Task: pick out, from 11 crystals of space group Fm-3m, one with a formation energy of -3.053 eV/atom (within 0.100 eV/atom). The formation energy comes from LDA runs in ABINIT 10.8.3, one crystal per run.

Earlier calculations give the volume per atom of each candidate. They are listed below.

```
candidate	volume per atom (Å³)
Sr2VAlO6	10.472
CaPbF6	19.134
SrTi2PbO6	11.578
Ta3V	16.025
Sr2NbAlO6	11.339
SrHf2PbO6	13.344
TaNbIr6	14.358
Ba2ZrTiO6	13.183
Sr2TaAlO6	11.306
K2TaNbO6	12.284
Sr6BiSbN2	26.353
```

For crystals of space group Fm-3m, earlier results link volume per atom and formation energy. Where the volume per atom is larger, the formation energy is mostly higher too. That steers the search.

1. First up is Sr2NbAlO6, with a result of -3.435 eV/atom.
2. Too low. The next candidate should have a larger volume per atom. We take K2TaNbO6 (12.284 Å³), which gives -2.989 eV/atom.

This crystal meets the target of -3.053 eV/atom. The search is complete.